**Finding the biaxial strain in the (100) plane that gives MnFe5Co (Cm) a chosen density**

We want to find the biaxial strain in the (100) plane at which MnFe5Co (Cm) has a density of 8.05 g/cm³, within 0.01 g/cm³. To find it, we use calculations with PBE, carried out in Quantum ESPRESSO. Calculations are available only at the following settings: 0, +0.5, +1 and +1.5 %.

The first run, at 0 %, gives 8.16 g/cm³. The value so far is too high. Since stretching a crystal usually lowers its density, the next setting should lie on the side this indicates, so we try +1 %. It gives 8.05 g/cm³. This lies close enough to the target, and we stop here.